For Mn2ZnCdSe4 (Pm), the goal is a mean nearest-neighbour distance of 2.5258 Å within 0.0010 Å, and PBE calculations in GPAW are used to find the biaxial strain in the (100) plane that achieves it. Only the settings -1.5, 0, +1.5 and +3 % were available for the calculations, and any answer must be drawn from them.

At 0 %, the initial run gives 2.5171 Å. The value so far was too low. Because stretching a crystal usually moves its atoms apart, the next run used +3 %, which gave 2.5315 Å.

From the last two runs, a linear estimate puts the target at roughly +1.8 %. At +1.5 %, the closest setting available, the result is 2.5254 Å. The value is therefore acceptable, and the search concludes after three runs in total.